Among 11 crystals that contain boron, which one has a Young's modulus of 129.6 GPa, to within 20.0 GPa? Candidates are calculated one after the other with PET-OMat-S in UPET.

The following table gives the formation energy of each candidate, taken from previous calculations.

| candidate | structure | formation energy (eV/atom) |
|---|---|---|
| Fe5CoB6 | Amm2 | -0.37 |
| GaInBP3 | Imm2 | -0.08 |
| Ti2SnB | P6_3/mmc | -0.52 |
| ScGe3B3 | R3m | 0.37 |
| NdB6 | Pm-3m | -0.47 |
| B4PN3 | Amm2 | -0.58 |
| Cr3GaB4 | Pmmm | -0.34 |
| La3InB | Pm-3m | -0.18 |
| Ti2BC | P2_1/m | -0.77 |
| VCr3B3C | Amm2 | -0.44 |
| AlB4P5 | Cm | -0.32 |

In earlier results for crystals that contain boron, those with a higher formation energy have mostly shown a lower Young's modulus. The search makes use of this relation when selecting candidates. The search begins with VCr3B3C. Its Young's modulus is calculated to be 494.2 GPa. The target has been exceeded, which calls for a higher formation energy. The next candidate is ScGe3B3, with 0.37 eV/atom, and the result is 57.2 GPa. As the result is too low, a candidate with a lower formation energy is taken next. For GaInBP3 (-0.08 eV/atom), the calculation gives 124.2 GPa. With this result the search is complete after three runs. The crystal matches 129.6 GPa within the tolerance.